This section seeks the biaxial strain in the (100) plane at which Ni3Pt5 (Cmm2) attains a volume per atom of 13.63 Å³, to within 0.02 Å³, using MEAM as implemented in LAMMPS 22 Jul 2025. Calculations are available only at -1, 0, +1 and +2 %, so the answer can be given only in terms of these settings.

At +2 %, the initial run produces 13.91 Å³.

The present value is too high. Given that stretching a crystal usually gives it more volume, the appropriate step is towards +1 %, and the run at that setting returned 13.76 Å³.

A linear estimate from the two latest runs gives about +0.1 % for the target, and the nearest available setting, 0 %, produces 13.62 Å³.

With this value inside the tolerance, the search is complete, having taken three runs in total.